The target was a maximum zone-centre phonon frequency without LO shift of 232.4 cm⁻¹, within 1.0 cm⁻¹, for YSe (rock salt), to be reached by choosing the pressure. The calculations were done with PBEsol in VASP. Runs were possible only at 0, 1.5, 3 and 4.5 GPa.

The search began at 0 GPa, which gave 213.0 cm⁻¹. Starting from an extreme setting gave a value that was too low. With every remaining setting on one side, 1.5 GPa was tried next, and the result was 219.8 cm⁻¹. A linear estimate from the last two runs put the target at about 4.3 GPa, so the next run was at 4.5 GPa, the closest setting available. It gave 232.3 cm⁻¹. The result matched the target of 232.4 cm⁻¹ within the tolerance, and no further runs were made.

The table below lists all runs described above, in the order in which they were made.

```
pressure (GPa)  max. phonon at Γ, no LO shift (cm⁻¹)
0                                              213.0
1.5                                            219.8
4.5                                            232.3
```